This section determines the biaxial strain in the (001) plane at which the density of Ta2CoO6 (C2/m) equals 8.14 g/cm³ to within 0.01 g/cm³, using PBEsol calculations in VASP 6.6.1. Runs can be performed at -2.4, -1.6, -0.8 and 0 % and at no other settings.

The search begins at -1.6 %, where the value is 8.08 g/cm³. The current value is too low. It is known that stretching a crystal usually lowers its density. The search therefore moves to -2.4 %, which yields 8.14 g/cm³. Since this is within the tolerance, the search terminates here, having required two runs.